### Search over strain along [100] under uniaxial stress for a chosen density of ZrTiCN (P4/mmm)

I want the strain along [100] under uniaxial stress that brings the density of ZrTiCN (P4/mmm) to 6.068 g/cm³, within 0.008 g/cm³, and I find it through r2SCAN calculations in VASP. Only the following settings can be used for a run: -1.5, 0, +1.5 and +3 %.

The first run, at +3 %, gives 5.910 g/cm³. At this point the result was too low. It is known that stretching a crystal usually lowers its density, so the next run used +1.5 % and gave 5.963 g/cm³.

The straight line through the last two results crosses the target at about -1.5 %. At the nearest setting, -1.5 %, I get 6.070 g/cm³. This result is close enough to the target of 6.068 g/cm³, and I end the search after three runs.